We search 8 films that contain scandium for an ionisation energy of 3.611 eV, within 0.100 eV. Each candidate is calculated in turn with optB88-vdW in CP2K. Relaxation of the structures was done earlier with PBEsol, not with the method used here.

Earlier calculations provide the band gap for all candidates. They are listed here.

```
candidate	crystal structure	film	band gap (eV)
ScGaN2(10-10)	R-3m	3.6 Å	0.88
CsScF4(100)	I-4m2	8.1 Å	6.30
Sc2AlIn2N5(010)	Imm2	9.1 Å	1.11
Sc2Al3B5N10(11-20)	–	7 Å, Sc at the surface	1.91
ScAlN2(11-20)	R-3m	9.1 Å	0.97
Y2Sc3N5(010)	Immm	9.3 Å	0.18
YSc3InN5(010)	Imm2	6.9 Å	0.76
ScInO3(001)	C2/m	6.6 Å	2.66
```

Earlier data on films that contain scandium show a trend. A larger band gap mostly comes with a higher ionisation energy.

We start with Sc2AlIn2N5(010), which gives 4.476 eV.

This is too high. A crystal with a smaller band gap is next: Y2Sc3N5(010), with 0.18 eV. It gives 3.587 eV.

This crystal matches the target. No further candidates are needed.